## A screen of crystals that contain silver for a chosen maximum zone-centre phonon frequency without LO shift

Among 13 crystals that contain silver, we searched for one with a maximum zone-centre phonon frequency without LO shift of 211.5 cm⁻¹, within 20.0 cm⁻¹, calculating the maximum zone-centre phonon frequency without LO shift with MACE-MPA-0 in MACE for one candidate at a time.

Prior calculations supplied the mean nearest-neighbour distance for the candidates, which is tabulated as follows.

\begin{tabular}{lrr}
\hline
candidate & structure & mean nearest-neighbour distance (Å) \\
\hline
AlGa2Ag3O6 & C2/m & 2.01 \\
Al5NiCu2Ag2 & Cm & 2.48 \\
La2Cu2Ag & P4/mbm & 2.84 \\
Ga2Ag2TeSe3 & Fmm2 & 2.55 \\
AgRh3 & P4/mmm & 2.69 \\
InCuAgPd3 & P3m1 & 2.71 \\
AgAuPb4 & I422 & 3.08 \\
AlNiCuAg & P4mm & 2.54 \\
Cu5AgSn2 & Pm & 2.66 \\
Ag4Au & Ccce & 2.77 \\
AlAgSeS & R3m & 2.34 \\
GaAgTeSe & Fmmm & 2.68 \\
Y2AgO4 & I4/mmm & 2.19 \\
\hline
\end{tabular}

Earlier results for crystals that contain silver showed that those with a larger mean nearest-neighbour distance mostly had a lower maximum zone-centre phonon frequency without LO shift. This trend guided the choice of candidates.

The first candidate was InCuAgPd3, with a calculated maximum zone-centre phonon frequency without LO shift of 181.4 cm⁻¹. As the result was too low, Cu5AgSn2 followed, with a smaller mean nearest-neighbour distance of 2.66 Å. It gave 182.5 cm⁻¹. This result was too low, so a crystal with a smaller mean nearest-neighbour distance was taken next: Ga2Ag2TeSe3, with 2.55 Å, gave 217.2 cm⁻¹. This value fell within the tolerance, so the crystal was accepted and the search was concluded.